## Search over biaxial strain in the (100) plane for a given volume per atom of W4SeS7 (Cm)

The question addressed here is at which biaxial strain in the (100) plane the volume per atom of W4SeS7 (Cm) comes to 17.16 Å³, allowing a deviation of 0.04 Å³. Calculations with PBE+D3(BJ), run in VASP 6.6.1, are used to answer it. Because runs are possible only at -3, -2, -1 and 0 %, any setting outside this list lies beyond what the data set can address.

Starting at 0 %, the value obtained is 17.73 Å³.

The value so far was too high, and since stretching a crystal usually gives it more volume, the search moved to -2 %, which gave 17.14 Å³.

The result falls within the tolerance around the target 17.16 Å³, which ended the search after two runs.

An interpolation between the runs places the setting for exactly 17.16 Å³ at about -1.93 %.